The question considered here is which biaxial strain in the (0001) plane gives Mo4Se7S (P3m1) a strain normal to the plane of 0.49 %, to within 0.06 %. It is answered with SevenNet-l3i5+D3(BJ) calculations carried out in SevenNet. The set of settings at which calculations were possible is limited to -1.6, -0.8, +0.8 and +1.6 %.

The first calculation, at -0.8 %, gives 0.27 %.

Given that the present result is too low, and given that a crystal that is stretched in a plane usually gets thinner across it, the appropriate next setting is -1.6 %. It gives 0.52 %.

Since this agrees with the target of 0.49 % to within the tolerance, the search concludes after two runs.